# Screening crystals of space group Cm by shear modulus

We calculate the shear modulus of 12 crystals of space group Cm one after another, with PET-OMAD-S in UPET, until one lands within 5.00 GPa of 95.18 GPa. Earlier calculations give the volume per atom of each candidate:

```
candidate   volume per atom (Å³)
Zn2Cd2Te3S                  28.5
Al3In3As5P                  24.9
Al3GaB2N6                    9.8
Nb4As3P                     16.8
ScAl2In3N6                  13.5
Si4Ge5Sn2C                  21.1
Sc2Al3GaN6                   9.5
B4PN3                        7.3
AlGa3InAs5                  23.8
TiW2Si3Ge3                  14.3
GaInSb2                     31.5
MgZn3Se4                    23.3
```

Earlier results on crystals of space group Cm guide the selection. Where the volume per atom is larger, the shear modulus is mostly lower.

1. The first candidate is Nb4As3P, with a shear modulus of 80.46 GPa.
2. Since the value is too low, we choose ScAl2In3N6, whose volume per atom is smaller at 13.5 Å³. Its result is 60.95 GPa.
3. The result for ScAl2In3N6 moves away from the target, against the rule of thumb, so the volume per atom does not decide everything. Since the value is too low, we choose Sc2Al3GaN6, whose volume per atom is smaller at 9.5 Å³. Its result is 151.32 GPa.
4. The last two results, joined by a straight line, call for a volume per atom near 12.0 Å³. Among the candidates left, Al3GaB2N6 at 9.8 Å³ comes nearest and gives 91.80 GPa.

This crystal is the one the search looks for, and the search ends after four runs.